Adjustment of biaxial strain in the (0001) plane to reach the required mean nearest-neighbour distance of VMoSe2S2 (P-6m2)

For VMoSe2S2 (P-6m2), the biaxial strain in the (0001) plane was sought at which the mean nearest-neighbour distance equalled 2.450 Å to within 0.001 Å. All runs used PBE+D3(BJ) in GPAW. Only the settings -1.5, -0.75, 0, +0.75 and +1.5 % were available for runs.

A first calculation at +0.75 % returned 2.444 Å.

It was known that stretching a crystal usually moves its atoms apart. As the current value was too low, the search moved to +1.5 %, which gave 2.450 Å. This satisfied the target value, 2.450 Å, within the tolerance. The search was stopped after two runs.